Aim: find the share of Al replaced by In at which AlN (zinc blende) has a mean nearest-neighbour distance of 2.09 Å, within 0.03 Å, using revTPSS in VASP 6.6.1. Runs are possible only at 0, 25, 50, 75 and 100 %.

Starting at 75 % gives 2.01 Å. This is below the target. With a single run the direction is unclear, so 50 % is tried next: 1.98 Å.

Since the last step led away from the target, 100 % on the other side is tried next and gives 2.18 Å. Between the neighbouring settings 75 % and 100 % the result crosses the target 2.09 Å, yet both miss the tolerance. 75 % is the closest, at 2.01 Å, and a straight line between the two results meets the target at roughly 87 %.